For Zr2Ti5C3N4 (R3m), the aim is a mean nearest-neighbour distance of 2.1657 Å, within 0.0020 Å, and the quantity to be varied is the biaxial strain in the (0001) plane. The calculations were carried out at the PET-OMat-S level in UPET. Calculations are, however, available only at -1.2, 0, +1.2 and +2.4 %, so the answer must be drawn from these settings alone.

The first run, at 0 %, gives 2.1782 Å.

Because stretching a crystal usually moves its atoms apart, a value that is too high indicates which side of the range to explore. The next run, at -1.2 %, yields 2.1658 Å. The target of 2.1657 Å is thereby met to within the tolerance, and the search stops here.